### Finding the share of V replaced by W that gives V (bcc) a chosen Young's modulus

The question is which share of V replaced by W brings the Young's modulus of V (bcc) to 407 GPa within 10 GPa. It is answered by runs with PBEsol in VASP. The available settings are limited to 25, 50, 75 and 100 %.

A first calculation at 50 % yields 193 GPa. This is below the target. To learn which way to go, a second run is made at 100 %. It gives 406 GPa. This lies within the tolerance. The search ends after two runs.